Question: which of 13 crystals of four elements has a formation energy of −1.290 eV/atom, within 0.060 eV/atom? The formation energy is calculated with LDA in SIESTA 5.4.2, one candidate at a time.

Candidates and their known mean atomic mass:

```
candidate,structure,mean atomic mass (u)
Al2Ga4Se3S3,Cm,55
Sr2ZrHfO6,P4/mbm,54
Hg4TeSe2S,Cm,140
VMoTe2Se2,P-6m2,93
Sn4TeSeS2,Pm,93
RbHg2AsSe,I-4m2,128
Al3GaIn2As6,Cm,69
Ti4TaC2N3,R3m,44
CuPb2Cl2O2,I4/mmm,83
Sc2ZrRu3P3,Amm2,64
Cs2RbTaSe8,I-42m,97
HfPbSeC,P3m1,119
MgScTe2I,I-4m2,90
```

Among crystals of four elements, earlier results link the two properties. When the mean atomic mass is higher, the formation energy is mostly higher. The choice follows this.

Start with HfPbSeC. Result: 0.057 eV/atom. The last result is too high. So a crystal with a lower mean atomic mass is next: MgScTe2I, with 90 u. It gives −0.998 eV/atom. From the last two results, a straight line gives a mean atomic mass of about 82 u. The candidate CuPb2Cl2O2, at 83 u, is nearest. It gives −1.247 eV/atom. This crystal matches the target −1.290 eV/atom. The search stops after three runs.